From 15 crystals that contain cadmium, a crystal is to be identified whose minimum direct gap is 3.065 eV, within 0.100 eV. The minimum direct gap is obtained one candidate at a time from r2SCAN calculations in VASP 6.6.1. The structures entering these calculations were taken from an earlier relaxation with PBEsol.

Already known for all candidates is the mean atomic mass, listed in the table below.

```
candidate    structure  mean atomic mass (u)
Ta2Cd2O7         Fd-3m                  63.5
CdSe          wurtzite                  95.7
ZnGa4CdO8        F-43m                  41.8
CdAgPO4           Cmcm                  45.0
Be4CdSe5         I-4m2                  54.3
MgCd4Se5         I-4m2                  86.9
MgCd4Te3Se2       Imm2                 101.5
Mg2CdO3           C2/m                  34.8
Rb2CdSe2O6        R-3m                  48.8
HgCdTe2            R3m                 142.1
Be3CdTe3Se        Pmm2                  75.2
MgCdTe2            R3m                  98.0
BeCd4Te3Se2       Imm2                  99.9
Cd3Hg2SeS4         R3m                  94.6
Cd4SeS3          Pm-3m                  78.1
```

The choice is guided by earlier results for crystals that contain cadmium: where the mean atomic mass is higher, the minimum direct gap mostly takes a smaller value.

1. The first candidate is Rb2CdSe2O6, whose minimum direct gap comes out as 4.696 eV.
2. The result lies above the target. The next choice is therefore MgCd4Se5, whose mean atomic mass of 86.9 u is higher. Its result is 1.422 eV.
3. A straight line through the last two results puts the target at a mean atomic mass of about 67.8 u. Of the crystals left, Ta2Cd2O7 comes nearest, with 63.5 u. It gives 3.064 eV.

This crystal is therefore the one sought, and the search ends.